Thickness of a film with (100) faces required for a target minimum direct gap of SnO2 (rutile)

At which thickness of a film with (100) faces does the minimum direct gap of SnO2 (rutile) reach 1.78 eV, within 0.03 eV? Calculations with PBEsol in CP2K answer this. Runs can be performed at 4.8, 7.2, 9.5 and 11.9 Å and at no other setting.

First run: 11.9 Å, with 1.48 eV.

The first run used an extreme setting and gave a value that is too low, which leaves settings on one side only. The next is 9.5 Å, giving 1.60 eV.

Moving further in the same direction, a run at 7.2 Å gives 1.77 eV.

The target 1.78 eV is met within the tolerance, which ends the search after three runs.